Search over biaxial strain in the (010) plane for a target mean nearest-neighbour distance in Al4SbAs3 (Cm)

Calculations with SevenNet-0+D3(BJ) in SevenNet serve to locate the biaxial strain in the (010) plane at which Al4SbAs3 (Cm) reaches a mean nearest-neighbour distance of 2.4833 Å, within 0.0020 Å. Only the settings 0, +1.5, +3 and +4.5 % were available for the runs.

The search begins at 0 %, with a result of 2.4682 Å. The value so far is too low. Since stretching a crystal usually moves its atoms apart, the next setting is +3 %, which gives 2.4977 Å. The last two runs, joined by a straight line, point to about +1.5 %. The run is made at +1.5 %, the nearest available setting, with a result of 2.4832 Å. Here the target of 2.4833 Å is met within the tolerance, after three runs in total.

For reference, each run described above appears in the following table, in order of execution.

| strain (%) | mean nearest-neighbour distance (Å) |
|---|---|
| 0 | 2.4682 |
| 3 | 2.4977 |
| 1.5 | 2.4832 |